We looked for a minimum direct gap of 5.53 eV, within 0.20 eV, among 11 crystals that contain oxygen. One candidate at a time was calculated with PBEsol+D3 in GPAW. The crystal structures had been relaxed beforehand with a different method, r2SCAN+D3(BJ).

The candidates and their known mean atomic mass are listed below.

| candidate | structure | mean atomic mass (u) |
|---|---|---|
| MgSnO2 | P4mm | 43.8 |
| ZnCdH4O4 | P2/m | 24.6 |
| H2O | C222_1 | 6.0 |
| Ge2H2O3 | R-3 | 27.9 |
| H2O | P4_2nm | 6.0 |
| BiBrO | P4/nmm | 101.6 |
| AlHO2 | Cmc2_1 | 15.0 |
| H2C11OF4 | P-1 | 12.6 |
| SnO | Pmn2_1 | 67.4 |
| H2O | I4_1/amd | 6.0 |
| MgSnO2 | P2_1/m | 43.8 |

In earlier results for crystals that contain oxygen, crystals whose mean atomic mass is higher mostly have a smaller minimum direct gap. We rely on this trend when selecting candidates.

For the first candidate, H2O (C222_1), the minimum direct gap came out as 6.04 eV. The value was too high. The next candidate, AlHO2, has a higher mean atomic mass of 15.0 u, and it gave 5.53 eV. It is therefore the crystal that was looked for. The search required two runs.